Among 10 crystals that contain oxygen, we look for one with a density of 5.65 g/cm³, to within 0.10 g/cm³. Each candidate is calculated in turn, with PET-MAD-S 1.6 in UPET 0.3.1.

We start from the known mean atomic mass of each candidate:

| candidate | structure | mean atomic mass (u) |
|---|---|---|
| Sr3Nb2O8 | R-3m | 44.4 |
| Si2GeO6 | C222 | 25.0 |
| SnSe2O6 | Pa-3 | 41.4 |
| InPb2SbO6 | P4/mmm | 74.7 |
| Mg2ZnO3 | Immm | 27.0 |
| HfTiRu2O8 | P2/m | 46.4 |
| CaPbSb4O12 | P-31m | 51.5 |
| LaYO3 | Pnma | 55.2 |
| WMoO6 | P42_12 | 47.0 |
| MgCdGe2O6 | R3 | 37.8 |

We can use a trend from earlier results. For crystals that contain oxygen, the density is mostly higher where the mean atomic mass is higher.

1. First up is Sr3Nb2O8, with a density of 4.71 g/cm³.
2. That is too low, so next we take a crystal with a higher mean atomic mass: CaPbSb4O12, whose mean atomic mass is 51.5 u. It gives 6.05 g/cm³.
3. A linear estimate from the last two results points to a mean atomic mass of roughly 49.4 u. The closest remaining candidate is WMoO6, at 47.0 u, which gives 5.71 g/cm³.

That matches 5.65 g/cm³ within the tolerance, so this crystal is our answer.